This search asks which of 13 crystals of space group I4_1/amd reaches a band gap of 2.91 eV, within 0.20 eV. We use HSE06 in VASP and calculate one candidate at a time. Keep in mind that a different method, r2SCAN, was used to relax the crystal structures before these calculations were done. Here are the candidates with their mean atomic mass, which is known in advance.

```
candidate  mean atomic mass (u)
ZrS2                      51.78
CdFe2O4                   41.16
BiO2                      80.33
LuVO4                     48.32
BaAg2O2                   77.01
YPO4                      30.65
YVO4                      33.97
NbBO4                     27.95
TaO2                      70.98
YVS4                      44.68
TiSe2                     68.60
YInN2                     57.94
ScAsO4                    30.65
```

For crystals of space group I4_1/amd, earlier results show that the mean atomic mass and the band gap mostly move in opposite directions, so that a higher mean atomic mass goes with a smaller band gap. We used this trend to pick the next candidate.

1. We begin the search with YVO4 and obtain a band gap of 4.45 eV.
2. This is too high, so we next take a crystal with a higher mean atomic mass: YVS4, whose mean atomic mass is 44.68 u. It gives 1.43 eV.
3. A straight line through the last two results puts the target at a mean atomic mass of about 39.43 u. Of the candidates left, CdFe2O4 comes nearest, with 41.16 u, and it gives 2.93 eV.

This is the crystal we were looking for, so the search ends here after three runs.